To determine the thickness of a film with (11-20) faces at which BeO (wurtzite) attains a minimum direct gap of 6.018 eV, within 0.006 eV, a series of PW91 calculations was carried out in GPAW. All calculations start from geometries that had been relaxed with PBEsol. Only the settings 5.4, 8.1, 10.8 and 13.5 Å can be examined, as the runs are restricted to these values.

The first calculation, at 13.5 Å, gives 6.031 eV.

With the first run placed at one end of the range of settings and its result too high, the remaining candidates all lay on one side, and the following run, at 8.1 Å, gave 5.968 eV.

The results at 8.1 Å and 13.5 Å bracket the target. A run at 10.8 Å, which lies between them, gives 6.016 eV.

This is close enough to the target of 6.018 eV, and the search ended after three runs.